**Finding a target minimum direct gap among sheets that contain sulfur**

Among 13 sheets that contain sulfur, we look for one whose minimum direct gap equals 0.5 eV within 0.1 eV. VASP calculates the minimum direct gap at the rev-vdW-DF2 level for one candidate at a time. The following table gives the mean nearest-neighbour distance of the candidates, taken from earlier calculations.

```
candidate           form  mean nearest-neighbour distance (Å)
Pt2SnSe4S2      2 layers                                 2.48
Sn3Se5S         2 layers                                 2.68
Bi2Sb2Te5S      2 layers                                 2.99
Hf4Se3S5        2 layers                                 2.57
SnSb2Te2S2      2 layers                                 2.89
In4Te2SeS   single layer                                 2.72
Pb4SeS3     single layer                                 2.80
Mo4Se7S     single layer                                 2.49
W3MoSeS7    single layer                                 2.42
ZrSeS           4 layers                                 2.61
As2S3           2 layers                                 2.29
HfSnS4      single layer                                 2.56
Sb2S2O      single layer                                 2.30
```

Earlier results show a trend within sheets that contain sulfur. A larger mean nearest-neighbour distance mostly comes with a smaller minimum direct gap, which points to the next candidate.

We start with Hf4Se3S5, which gives 0.8 eV. To bring the value down, we pick a crystal with a larger mean nearest-neighbour distance, In4Te2SeS at 2.72 Å. It gives 0.9 eV. The value for In4Te2SeS goes the wrong way despite its mean nearest-neighbour distance. The rule of thumb has limits, and the search carries on. To bring the value down, we pick a crystal with a larger mean nearest-neighbour distance, Pb4SeS3 at 2.80 Å. It gives 0.9 eV. That is too high, so the next candidate has a larger mean nearest-neighbour distance: Bi2Sb2Te5S, at 2.99 Å. It gives 0.5 eV. This crystal fits the target of 0.5 eV, and the search stops here.